Screening films with (100) faces that contain oxygen by ionisation energy

The task is to find, among 11 films with (100) faces that contain oxygen, one with an ionisation energy of 6.451 eV ± 0.100 eV. Candidates are calculated one by one with PBEsol in VASP. The table below gives the mean nearest-neighbour distance of each candidate, taken from earlier calculations.

```
candidate,crystal structure,film,mean nearest-neighbour distance (Å)
AlGaO3(100),C2/m,17.7 Å,1.81
HfSnO4(100),Cmmm,13.5 Å,2.02
LaCuSeO(100),P4/nmm,6.0 Å,2.32
ZrSeO(100),P4/nmm,3.6 Å,2.31
Y2Si3N4O3(100),P-42_1m,3.8 Å,1.78
In2O3(100),C2/m,17.4 Å,2.09
SiGeSn2O8(100),Cmm2,9.6 Å,1.85
MgTa2O6(100),P4_2/mnm,7.1 Å,1.92
Bi2Se2O(100),P4/nmm,6.1 Å,2.56
Mg5ZnO6(100),C2/m,6.3 Å,2.09
MgZn2O3(100),Cmc2_1,9.7 Å,1.93
```

Earlier results on films with (100) faces that contain oxygen give a trend. Where the mean nearest-neighbour distance is larger, the ionisation energy is mostly lower. The choice of candidate follows it.

The search starts with HfSnO4(100), whose ionisation energy is 7.519 eV. The result lies above the target. Next is ZrSeO(100), with a larger mean nearest-neighbour distance of 2.31 Å. It gives 5.660 eV. The result lies below the target. Next is In2O3(100), with a smaller mean nearest-neighbour distance of 2.09 Å. It gives 6.429 eV. This crystal is the one sought. No further candidates need checking.